## Search over share of Si replaced by Sn for a specified lattice parameter a of SiGe (zinc blende)

We require the share of Si replaced by Sn that brings the lattice parameter a of SiGe (zinc blende) to 6.051 Å (tolerance 0.030 Å). Runs were made with VASP 6.6.1 at the r2SCAN level. Only the settings 0, 25, 50, 75 and 100 % are available for calculation.

The initial run was made at 0 % and gave 5.553 Å.

Because the first setting was at the edge of the range and its value was too low, the remaining settings all lie in one direction. 50 % follows and returns 5.835 Å.

Drawing a straight line through the two most recent results puts the target near 88 %. At 100 %, the closest available setting, the result is 6.130 Å.

A straight line through the last two runs suggests 87 %. The nearest setting that can be used is 75 %, giving 5.980 Å.

The target of 6.051 Å falls between the results for the neighbouring settings 75 % and 100 %. Neither is within tolerance, so the search closes with no setting found. The best available is 75 % at 5.980 Å, and a straight-line estimate puts the target near 87 %.